# Selecting a crystal from crystals that contain aluminium by its band gap

The question is which of 16 crystals that contain aluminium has a band gap within 0.20 eV of 3.69 eV. Calculations with mBJ in VASP 6.6.1 are made for one candidate after another. The crystal structures had been relaxed with PBEsol before these calculations. The following table lists the mean atomic mass, which is known for every candidate.

```
candidate   structure  mean atomic mass (u)
AlGaInSb3        Imm2                    96
YScAl2N4           Pm                    30
Al2BiAs          P3m1                    84
ScAlInN3         C2/m                    38
Al3InAs3P          Pm                    56
AlBSbP            R3m                    48
Sc4AlGaN6          Cm                    30
ScAlN2          P-4m2                    25
Zn2Al3InO8       R-3m                    32
Al3BP4          P-43m                    27
Al4AsN3         P-43m                    28
Al4InN5          R-3m                    29
AlGaO3            R3c                    29
AlTlSe2        I4/mcm                    97
GaAl3As4           Pm                    56
AlGaBN3          P3m1                    25
```

For crystals that contain aluminium, earlier results link mean atomic mass and band gap. Those with a higher mean atomic mass mostly have a smaller band gap. This relation guides the choice. The search starts with Sc4AlGaN6, which gives 1.93 eV. Being below the target, this calls for a candidate with a lower mean atomic mass. ScAlN2, at 25 u, gives 3.52 eV. The result meets the target of 3.69 eV within the tolerance. This crystal is the one sought, and the search ends after two runs.